Which pressure gives MgZnNi (Imma) a lattice parameter b of 4.9571 Å, within 0.0090 Å? To find out, we calculate the lattice parameter b with PET-OMat-S in UPET at several settings. The choice is restricted to 0, 3, 6, 9 and 12 GPa, since these are the only settings at which a run can be made.

Starting at 0 GPa, we find 5.1298 Å. So far the value is too high. Physics gives a clear hint here: pressure usually shortens the lattice parameters. Following that hint, we move to 3 GPa and obtain 5.0777 Å. Drawing a straight line through the last two results, we expect the target at roughly 9.9 GPa. We run at 9 GPa, the closest available setting, and obtain 4.9901 Å. The last two points, joined by a straight line, reach the target at about 11.3 GPa. At 12 GPa, the nearest setting, the result is 4.9539 Å. We have our answer: 12 GPa, giving 4.9539 Å. It took four runs to get there.